Finding the volume per atom that gives ZnSe (rock salt) a chosen pressure

Our task is to find the volume per atom that brings the pressure of ZnSe (rock salt) to -3.5 GPa, within 1.0 GPa. Each trial is a calculation with PBEsol, run in the unnamed code. The available settings are limited to 15.36, 16.091, 16.823, 17.554, 18.286, 18.301, 19.017, 20.026 and 20.124 Å³. Other settings cannot be computed.

The first run, at 17.554 Å³, gives 3.8 GPa. Here the result is too high. Since a smaller volume means a higher pressure, we can tell where to look rather than guess. The next run uses 19.017 Å³, and it yields -2.9 GPa. This meets the target of -3.5 GPa within the tolerance. The search took two runs.